**Controlling the volume per atom of VWC2 (Pmm2) by biaxial strain in the (100) plane**

The question is at which biaxial strain in the (100) plane the volume per atom of VWC2 (Pmm2) reaches 9.58 Å³, within 0.02 Å³. Calculations with PBE in Quantum ESPRESSO answer it. Calculations are available only at -2.25, -1.5, -0.75 and 0 %, so the answer must be chosen from these settings.

A first calculation at 0 % yields 9.94 Å³.

The value so far is too high. Since stretching a crystal usually gives it more volume, the next run uses -0.75 %, which gives 9.82 Å³.

A linear estimate from the last two results puts the target at about -2.25 %, so the run is made at -2.25 %, the closest setting available, and gives 9.59 Å³.

The target of 9.58 Å³ is thereby reached within the tolerance, after three runs in total.